To find the pressure that brings the lattice parameter c of Ta3WC4 (R-3m) to 30.1803 Å within 0.0300 Å, a series of PET-OMAD-S calculations was run in UPET 0.3.1. Calculations are, however, available only at 0, 5, 10 and 20 GPa, so the answer must be drawn from these settings alone.

We begin at 5 GPa, which gives 30.3459 Å.
20 GPa is the setting taken next. The reasoning is straightforward: the value is at present too high, and pressure usually shortens the lattice parameters. At 20 GPa the calculation gives 29.9314 Å.
Taking the last two results to lie on a straight line gives an estimate of about 11.0 GPa, and the run is made at the nearest available setting, 10 GPa. It gives 30.1995 Å.
As this is within the tolerance of the target, the search is complete, having required three runs in all.